# Tuning the volume per atom of CoNi2RuSi8 (R3m) by pressure

At what pressure does CoNi2RuSi8 (R3m) have a volume per atom of 12.818 Å³, to within 0.030 Å³? I find out with calculations in UPET, using PET-MAD-S 1.6. Calculations can be done at 0, 2, 4, 6 and 8 GPa and at no other settings.

At 0 GPa the result is 13.332 Å³. I next try 4 GPa, because the current value is too high and pressure lowers the volume per atom. The run gives 12.982 Å³. On a straight line through the last two runs the target lies at about 5.9 GPa, so I go to 6 GPa, the nearest setting on offer. It gives 12.830 Å³. This meets the target of 12.818 Å³ within the tolerance, so no further run is needed.